Using PBEsol in VASP 6.6.1, we searched for the strain along [010] under uniaxial stress giving a minimum direct gap of 2.950 eV for HfTiO4 (C2/m), to within 0.009 eV. The available runs covered -1.5, 0, +1.5 and +3 % and no other settings.

Starting at 0 %, we obtained 2.975 eV.

Too high, with no direction known from one run: the next run was at +3 % and gave 2.890 eV.

A linear estimate from the last two runs put the target near +0.9 %, so we ran at +1.5 %, the closest setting available. It gave 2.930 eV.

Between the neighbouring settings 0 % and +1.5 % the result passed the target of 2.950 eV, but both values were outside the tolerance. We therefore recorded +1.5 %, whose value of 2.930 eV was closest, and noted that a straight line between the two results reached the target at about +0.8 %.